Which of 12 crystals of space group P4mm has a volume per atom of 25.94 Å³, within 0.60 Å³? We answer this one candidate at a time. Each calculation uses LDA in CP2K. The table below lists the known mean atomic mass of each candidate.

| candidate | mean atomic mass (u) |
|---|---|
| CuSbBr2F2 | 63.85 |
| Zn4Te3Se | 90.41 |
| AlIn4Sb4P | 100.43 |
| CaZrI2O2 | 69.52 |
| GaCuO2 | 41.32 |
| SnPbO3 | 74.78 |
| Mg2Tl3As3 | 110.81 |
| CsRbAgBiBr6 | 101.47 |
| Al2CuAg | 56.34 |
| CoAsO3 | 36.37 |
| Mg2Co3Ni3C2 | 42.55 |
| ScNiO3 | 30.33 |

Earlier results for crystals of space group P4mm show a pattern. Those with a higher mean atomic mass mostly have a larger volume per atom. This guides the choice.

The first candidate is CaZrI2O2. Its volume per atom comes out as 21.21 Å³.

The value is too low. We choose Zn4Te3Se, whose mean atomic mass is higher, at 90.41 u. It returns 24.90 Å³.

A linear estimate asks for a mean atomic mass of about 96.30 u. Of the remaining crystals, AlIn4Sb4P is nearest, with 100.43 u. This gives 25.93 Å³.

AlIn4Sb4P gives 25.93 Å³, which meets the target. The answer is AlIn4Sb4P, after three runs.